The question was which of 16 crystals of three elements has a net spin moment per atom of 0.75 μB, within 0.06 μB. The net spin moment per atom had to be calculated with RPBE in GPAW 26.7.0 for one candidate at a time. The crystal structures had been relaxed beforehand with PBEsol.

As a starting point, here are the densities of states near the Fermi level of the candidates from earlier calculations.

\begin{tabular}{lrr}
\hline
candidate & structure & DOS within 0.2 eV of the Fermi level (states/eV per atom) \\
\hline
Al2CoPt & P4/mmm & 0.311 \\
LaFeO3 & cubic perovskite & 0.482 \\
Mn2Co3Pd & P3m1 & 1.199 \\
MnCoB2 & Pmn2\_1 & 0.496 \\
MnRu2Si & Heusler & 0.575 \\
Mn3Fe3Sn2 & P4mm & 0.639 \\
MnCoO3 & R-3 & 0.618 \\
CoNiCu2 & P4mm & 0.699 \\
NbMoO5 & Amm2 & 0.244 \\
CoPb2N2 & I4/mmm & 0.606 \\
AlCoCu2 & P4mm & 0.503 \\
CoNi2Pd3 & Amm2 & 1.428 \\
FeBiS3 & R3m & 0.623 \\
Fe2Co3Ni3 & R-3m & 1.356 \\
LaCo2P2 & I4/mmm & 0.708 \\
Fe2Co3Pt3 & R-3m & 0.942 \\
\hline
\end{tabular}

To choose the next candidate, I relied on earlier results for crystals of three elements: those with a higher density of states near the Fermi level mostly show a larger net spin moment per atom.

The search began with Fe2Co3Pt3, which gave 1.53 μB. Since this exceeds the target, I turned to a crystal with a lower density of states near the Fermi level, namely LaFeO3 (0.482 states/eV per atom), and obtained 0.54 μB. The last two results, taken on a straight line, point to a density of states near the Fermi level of about 0.580 states/eV per atom. With 0.575 states/eV per atom, MnRu2Si comes nearest of the remaining candidates, and its result was 0.75 μB. This crystal is therefore the one sought, found after three runs.